### Biaxial strain in the (100) plane needed for the target volume per atom of HfPtS4 (P2/m)

We look for the biaxial strain in the (100) plane at which HfPtS4 (P2/m) has a volume per atom of 19.607 Å³, within 0.040 Å³. All runs use PBE+D3(BJ) in GPAW. The available settings are limited to -2, -1, 0, +1 and +2 %.

The first run, at 0 %, gives 19.809 Å³. It is known that stretching a crystal usually gives it more volume. With the value too high, the next setting is -2 %, and it gives 19.345 Å³. By a straight line through the last two points, the target lies near -0.9 %. At -1 %, the closest available, the result is 19.584 Å³. This is close enough to the target, and the search ends after three runs.

The runs described above are collected below in the order they were carried out.

| strain (%) | volume per atom (Å³) |
|---|---|
| 0 | 19.809 |
| -2 | 19.345 |
| -1 | 19.584 |